### Finding the share of Pt replaced by Ni at which TiPt8 (I4/mmm) reaches a target distance to the site's neighbours

We look for the share of Pt replaced by Ni that brings the distance to the site's neighbours of TiPt8 (I4/mmm) to 2.78 Å (tolerance 0.01 Å), using EAM in LAMMPS. Runs are possible only at 0, 4.17, 6.25 and 12.5 %.

At 4.17 %, the first result is 2.74 Å.

That is too low. One run does not show which way to go, so a second run follows at 6.25 %. It gives 2.73 Å.

That step went in the wrong direction. A run on the opposite side, at 0 %, gives 2.78 Å.

This lies within the tolerance, so the search ends after three runs.